The task is to find, among 16 crystals of space group Ama2 that contain selenium, one with a density of 5.91 g/cm³ within 0.05 g/cm³. Candidates are calculated one by one with PBE in VASP. Known values of the mean atomic mass for all candidates:

| candidate | mean atomic mass (u) |
|---|---|
| In2CdTe2Se2 | 107.9 |
| SrTiCu2Se4 | 72.3 |
| SrCu2SnSe4 | 81.2 |
| SrCu2PbSe4 | 92.2 |
| Zn4TeSe2S | 72.4 |
| KVCu2Se4 | 66.6 |
| GaInCu2Se4 | 78.4 |
| BaCu2SnSe4 | 87.4 |
| ZnAl2Se4 | 62.2 |
| GaInAg2Se4 | 89.5 |
| Li3PSeS3 | 28.4 |
| BaHgGeSe4 | 103.8 |
| Cu2ZnSnSe4 | 78.4 |
| In2CuAgSe4 | 89.6 |
| KNbCu2Se4 | 71.9 |
| In2CdSe4 | 94.0 |

For crystals of space group Ama2 that contain selenium, earlier results link a higher mean atomic mass to a higher density in most cases. The choice of the next candidate follows this trend.

First comes SrCu2SnSe4. Its density is 5.23 g/cm³. Since the value lies below the target, SrCu2PbSe4 is chosen next for its higher mean atomic mass of 92.2 u. It yields 5.88 g/cm³. The result lies within the tolerance, so this crystal is the one sought. The search took two runs.